This search looked for the share of Sn replaced by Ga at which GeSn3 (P2/m) had a density of states near the Fermi level of 0.150 states/eV per atom, within 0.007 states/eV per atom. All runs used PBEsol in VASP. Structural relaxation had been carried out earlier with LDA, and the relaxed structures were used as given. The available settings were 0, 4.17, 8.33 and 16.67 %, and no runs were made at other values.

We started at 16.67 %, which gave 0.262 states/eV per atom. The opening run sat at one end of the range of settings, and its result was too high. That left settings on one side only, and the run at 4.17 % that followed gave 0.150 states/eV per atom. This was within the tolerance, and the search ended there.